Finding the right volume per atom among crystals that contain sodium

This search goes through 11 crystals that contain sodium looking for a volume per atom of 19.460 Å³ (tolerance 0.500 Å³). Each candidate is calculated on its own, using PBE in GPAW 26.7.0.

The candidates with their known mean atomic mass:

| candidate | mean atomic mass (u) |
|---|---|
| Na3Tl2Ag3Se4 (Cm) | 93 |
| Na3Li3P2 (P3m1) | 19 |
| Na2Ag2TeSe (P4mm) | 78 |
| NaAgSn (P6_3/mmc) | 83 |
| NaLiSe2 (P6_3/mmc) | 47 |
| Na3IO (Pm-3m) | 42 |
| Na2Bi2Te3Se (Imm2) | 116 |
| NaScAg2AsP (P321) | 65 |
| RbNa3F4 (Pm-3m) | 29 |
| Na2CdSnO4 (P-6m2) | 43 |
| NaNbBi2O6 (P4mm) | 63 |

For crystals that contain sodium, past results show mean atomic mass and volume per atom mostly rising together: a higher mean atomic mass, a larger volume per atom. That steers the search. Starting with RbNa3F4: 16.725 Å³. Too low, so we chose Na2CdSnO4, with a higher mean atomic mass of 43 u. It gives 15.028 Å³. That went the wrong way for Na2CdSnO4. Mean atomic mass clearly isn't the whole story, but the search goes on. Since the result falls short of the target, NaScAg2AsP is chosen next for its higher mean atomic mass of 65 u. Its value is 19.240 Å³. This is the crystal we were looking for, found after three runs.